This section shows how to search a set of 10 point defects in crystals that contain nitrogen for a maximum gap near the Fermi level of 2.27 eV, within 0.07 eV. The maximum gap near the Fermi level of each candidate is calculated in turn with LDA in the unnamed code.

The following table gives the distance to the site's neighbours for every candidate. These values were obtained in earlier calculations.

| candidate | crystal structure | defect | mean distance to neighbours (Å) |
|---|---|---|---|
| YSc2In2N5 | Imm2 | O-doped, cell of 30 atoms | 2.32 |
| Ga2InN3 | P3m1 | Pb-doped, cell of 36 atoms | 2.16 |
| Zr2SN2 | P6_3/mmc | F-doped, cell of 40 atoms | 2.91 |
| Sc3In2N5 | R-3m | Cd-doped, cell of 30 atoms | 2.36 |
| Si3Ge3N8 | Imm2 | In-doped, cell of 28 atoms | 2.02 |
| AlGa2N3 | P3m1 | Sn-doped, cell of 48 atoms | 2.07 |
| Sc2InN3 | P-3m1 | Hg-doped, +3% biaxial strain in the (0001) plane, cell of 24 atoms | 2.40 |
| Hf3Ti3N4O6 | Amm2 | F-doped, cell of 48 atoms | 2.14 |
| H4NF | P6_3mc | C-doped, cell of 36 atoms | 1.21 |
| Sc3InN4 | Cmmm | O-doped, cell of 32 atoms | 2.28 |

Earlier results for point defects in crystals that contain nitrogen show that those with a larger distance to the site's neighbours mostly have a smaller maximum gap near the Fermi level. We use this trend to guide our choice.

Our starting candidate is F-doped Zr2SN2, whose maximum gap near the Fermi level is found to be 0.65 eV.

The result lies below the target. We therefore turn to Pb-doped Ga2InN3, which has a smaller distance to the site's neighbours of 2.16 Å, and obtain 0.35 eV.

Against our expectation, Pb-doped Ga2InN3 takes us further from the target. Evidently the distance to the site's neighbours does not determine the result on its own. We are below the target, so we look for a smaller distance to the site's neighbours. The choice falls on C-doped H4NF, with 1.21 Å, which gives 3.41 eV.

This is too high, so we next choose a crystal with a larger distance to the site's neighbours: In-doped Si3Ge3N8, whose distance to the site's neighbours is 2.02 Å. It gives 2.28 eV.

With this result we have found the crystal we were looking for, and no further candidates need to be examined.